I looked for the biaxial strain in the (001) plane at which the band gap of MgGa2Se2S2 (C2) reaches 2.161 eV, within 0.006 eV, by calculating it with PBEsol in VASP 6.6.1. Only 0, +0.75, +1.5 and +2.25 % can be used as settings.

A first run at +2.25 % results in 2.104 eV. The value from the first run, taken at an end of the range, was too low. The settings left to try all lie on the same side of it. Of these, +1.5 % is next, with a result of 2.163 eV. The value is within the tolerance, so the search was complete after two runs. An interpolation between the runs places exactly 2.161 eV at about +1.525 %.